Finding the biaxial strain in the (100) plane that gives CdSn2Pb3S6 (Cmmm) a chosen volume per atom

The task was to set the biaxial strain in the (100) plane so that CdSn2Pb3S6 (Cmmm) had a volume per atom of 25.772 Å³, within 0.060 Å³. Calculations with MACE-MPA-0 in MACE 0.3.16 answered it. We could run the calculations at -1.5, -0.75, 0, +0.75 and +1.5 % and at no other settings.

We started at 0 %. The result was 25.498 Å³.

The current value was too low. The next step followed from the fact that stretching a crystal usually gives it more volume. We chose +1.5 %. It gave 26.134 Å³.

A linear estimate put the target at about +0.65 %. The next run used +0.75 %, the nearest setting. Result: 25.813 Å³.

That fell within the tolerance. No further run was needed.